# Finding the share of Ga replaced by In that gives Ga2TeS2 (I4_1md) the wanted mean nearest-neighbour distance

Our question is this: which share of Ga replaced by In brings the mean nearest-neighbour distance of Ga2TeS2 (I4_1md) to 2.573 Å, to within 0.009 Å? To find out, we run calculations with optPBE-vdW in VASP. One practical point before we go on: calculations can be done only at 0, 25, 50, 75 and 100 %.

The calculation at 75 % comes first and gives 2.486 Å.

Since the value is too low and we do not yet know which way to go, we add a run at 50 %, which gives 2.434 Å.

The last step went the wrong way, so the next run is at 100 %, on the other side. It gives 2.567 Å.

This result is within the tolerance, and we are done after three runs.